Calculations with MACE-MPA-0 in MACE locate the biaxial strain in the (11-20) plane that brings the mean nearest-neighbour distance of LiAlO2 (R-3m) to 1.975 Å, within 0.003 Å. Results are available solely for -0.8, 0, +0.8 and +1.6 %.

Run one, at 0 %, gives 1.981 Å.

The value so far is too high. Since stretching a crystal usually moves its atoms apart, the next run uses -0.8 %, which gives 1.966 Å.

Neither -0.8 % nor 0 %, adjacent among the available settings, gives a result within the tolerance of the target value, although the target of 1.975 Å lies between them. The best available is 0 %, at 1.981 Å. The straight line joining the two results meets the target at about -0.32 %.